The biaxial strain in the (001) plane at which the minimum direct gap of Al2GaInO6 (Cm) reaches 2.220 eV, within 0.010 eV, was determined by calculations with PBE in VASP. The answer has to be looked for among -1, 0, +1 and +2 %, since runs are possible at these settings only.

At 0 %, the first run gave 2.151 eV.

Too low a value was obtained, and one run does not show which way to go. A second run at +2 % gave 1.994 eV.

By a linear estimate through the last two runs, about −0.9 % would be needed. At −1 %, the nearest setting available, 2.218 eV was obtained.

This agrees with the target of 2.220 eV within the tolerance. In total, three runs were made.